Using r2SCAN in GPAW, we look for the biaxial strain in the (0001) plane at which the mean nearest-neighbour distance of ZnO (wurtzite) equals 1.974 Å to within 0.001 Å. The choice is limited to 0, +0.75, +1.5 and +2.25 %. Runs at other settings are not possible.

Our starting point is 0 %, which gives 1.969 Å. The result so far is too low, and stretching a crystal usually moves its atoms apart. On that basis the search continues with +1.5 %, which returns 1.980 Å. The last two points, joined by a straight line, suggest about +0.68 %. We take the nearest available setting, +0.75 %, which gives 1.974 Å. This meets the target of 1.974 Å within the tolerance, so no further runs are needed.